## Which of the crystals that contain sulfur has the band gap we are after?

We are looking for a crystal with a band gap of 5.10 eV, within 0.09 eV, among 8 crystals that contain sulfur. The band gap of each candidate is calculated with CAM-B3LYP in VASP 6.6.1, one by one. The structures themselves were not relaxed in these calculations. That step had been done earlier with HSE06. The table below gives the mean atomic mass, which is known for all candidates:

```
candidate          mean atomic mass (u)
Zr2HfTiS6O2 (C2)                     53
Zr2HfTiS8 (C222)                     55
Zr2HfTiS4O4 (C2)                     50
ZnS (P6_3mc)                         49
Zr2HfTiS2O6 (C2)                     47
In2S3 (Cc)                           65
Zr2Hf2SeS7 (Cm)                      70
ZnS (zinc blende)                    49
```

Earlier results for crystals that contain sulfur offer a useful guide: those with a higher mean atomic mass mostly have a smaller band gap.

Zr2HfTiS8 goes first, and its band gap comes out at 3.47 eV.

That is too low, so the next pick has a lower mean atomic mass: Zr2HfTiS2O6, at 47 u. It gives 5.14 eV.

This is the crystal we were looking for.